# Screening crystals of four elements by Debye temperature

Calculations with PET-MAD-S 1.6 in UPET 0.3.1 are run on one candidate at a time to find which of 12 crystals of four elements has a Debye temperature of 268.4 K, within 20.0 K. The table below shows the mean nearest-neighbour distance of every candidate, as known from earlier calculations.

| candidate | structure | mean nearest-neighbour distance (Å) |
|---|---|---|
| AlIn4Sb2P3 | R3m | 2.5821 |
| Mg4TeSeS2 | Pm | 2.5122 |
| TaNb2VN4 | Pmm2 | 2.1790 |
| LiAlGeO4 | I-4 | 1.7956 |
| AlGa2SbN2 | Cm | 2.0747 |
| Ga2InAsN2 | Imm2 | 2.0909 |
| Re3WTe4S4 | R3m | 2.4878 |
| AlGaTlP3 | Imm2 | 2.4146 |
| AlGaBP3 | Imm2 | 2.2003 |
| TaMo2CN2 | P-6m2 | 2.2002 |
| Sc2Sb2Te5Se | Pm | 2.8698 |
| Cd2Sn2Sb3P | C2 | 2.6655 |

The choice of candidates followed a trend seen in earlier results for crystals of four elements, where a larger mean nearest-neighbour distance mostly comes with a lower Debye temperature.

For Sc2Sb2Te5Se, the first crystal tried, the result is 193.8 K.

That result is too low, so the next candidate is a crystal with a smaller mean nearest-neighbour distance: Cd2Sn2Sb3P, whose mean nearest-neighbour distance is 2.6655 Å. It gives 200.1 K.

The result is too low. A crystal with a smaller mean nearest-neighbour distance is chosen next, namely AlIn4Sb2P3, with 2.5821 Å, and the calculation gives 252.8 K.

With this the search ended, since this crystal meets the target of 268.4 K, after three runs in total.